The maximum zone-centre phonon frequency without LO shift of MgZnCdO3 (Imm2) depends on the strain along [100] under uniaxial stress. We look for the strain along [100] under uniaxial stress at which it equals 523.16 cm⁻¹, within 2.00 cm⁻¹. All runs use PBE in VASP 6.6.1. Only the settings -3, -1.5, 0, +1.5 and +3 % are available for the calculations.

A first calculation at -1.5 % yields 539.39 cm⁻¹. We are above the target. To find the direction, we make a second run at +1.5 %. It yields 522.31 cm⁻¹. The result at +1.5 %, 522.31 cm⁻¹, is close enough to 523.16 cm⁻¹. We stop after two runs. Interpolation between the calculated points gives about +1.35 % for exactly 523.16 cm⁻¹.